Question: at what pressure is the volume per atom of V2SeO2 (I4_1md) equal to 13.3 Å³, within 0.1 Å³? Method: PBEsol calculations with VASP. Only the settings 0, 1.5, 3 and 4.5 GPa are available for runs.

The search begins at 0 GPa, which gives 14.3 Å³.

The current value is too high. Since pressure lowers the volume per atom, we choose 3 GPa, and the result is 13.3 Å³.

That is close enough to 13.3 Å³, so we stop.